Finding the pressure that gives AlGa2P2N (Imm2) a chosen mean nearest-neighbour distance

At what pressure does the mean nearest-neighbour distance of AlGa2P2N (Imm2) come to 2.1485 Å, give or take 0.0050 Å? This search answers the question with PBE calculations run in Quantum ESPRESSO. Runs are available at 0, 5, 10 and 20 GPa and at no other settings.

A first calculation at 20 GPa returns 2.0802 Å. The value obtained so far is too low. Since pressure usually brings the atoms closer together, the next run uses 10 GPa, which gives 2.1242 Å. A straight line through the last two runs reaches the target at about 4.5 GPa. The nearest available setting is 5 GPa, which gives 2.1516 Å. That is within the tolerance, and the search stops here, after three runs in total.